This search looks among 13 crystals of space group I4/mmm for one with a density of 8.2 g/cm³, within 0.2 g/cm³. Candidates are calculated one by one with PBEsol in VASP 6.6.1. The following table lists the candidates with their mean atomic mass, known beforehand.

```
candidate   mean atomic mass (u)
NbAs2                      80.92
Ti2Al12WMo                 43.71
Ta2Mo                     152.62
ZrH2                       31.08
YScGe                      68.83
Zn2AlCo3                   55.76
BaN2                       55.11
HfAl2CN2                   45.41
Ti2Cu                      53.09
Zr2Hf2CN3                  74.18
LaGe2                      94.72
Na2Sn5Bi                  106.06
Sr4P2O                     61.20
```

For crystals of space group I4/mmm, earlier results link the mean atomic mass and the density. A higher mean atomic mass mostly means a higher density. The choice of candidates follows this rule.

First, Ti2Cu is calculated. The result is 5.9 g/cm³. This is under the target. Next is NbAs2, with a higher mean atomic mass of 80.92 u. The result is 8.2 g/cm³. This crystal is the one we looked for. The search ends here.